This search covers 15 crystals that contain niobium. The target volume per atom is 13.5 Å³, with a tolerance of 0.3 Å³. One candidate at a time is calculated with MACE-MPA-0, using MACE.

The mean atomic mass of all candidates is already available. It is listed below.

```
candidate,mean atomic mass (u)
Sr2NbSbO6 (I4/m),49
ZrNbN2 (P-6m2),53
Ti5Nb (Cm),55
Nb15Ga (Pm-3m),91
HfTiNb2Si8 (Amm2),53
NbSi4SnC4 (Imm2),37
SrNbRu2Si2 (P4mm),73
Nb4WSi (P4/mcc),97
Nb4FeSi (P4/mcc),76
NbWMo2 (Heusler),117
CaLiNbPbO6 (F-43m),44
Nb3InN4 (Pm-3m),56
Nb2CrCN2 (Imm2),46
Nb4Al3C6 (P6_3/mmc),40
ZrNbPb2O6 (Pmm2),69
```

We use a rule from earlier results for crystals that contain niobium. In these crystals, the volume per atom mostly rises with the mean atomic mass. So a higher mean atomic mass points to a larger volume per atom.

1. The first crystal tried is Sr2NbSbO6. The result is 14.8 Å³.
2. Since the result is too high, the next candidate has a lower mean atomic mass. It is NbSi4SnC4, whose mean atomic mass is 37 u. The calculation gives 13.6 Å³.

The value meets the target of 13.5 Å³. The search ends with this crystal.